Adjusting the share of S replaced by Cl to reach a wanted lattice parameter a in TaS2 (P6_3/mmc)

Problem: at which share of S replaced by Cl does the lattice parameter a of TaS2 (P6_3/mmc) reach 3.3002 Å, within 0.0001 Å? We answer this with calculations using PBE+D3(BJ) in the unnamed code. The allowed settings are 0, 2.78, 6.25 and 25 %, and no others.

We begin at 0 %. The result is 3.3005 Å. The first setting lies at the end of the range. Its value is too high. So the search continues on the one side that is left, with 6.25 %. This gives 3.2995 Å. A linear estimate from the last two runs gives about 1.9 %. The nearest setting we can use is 2.78 %. There the value is 3.3002 Å. The value matches the target within the tolerance. The search is complete after three runs.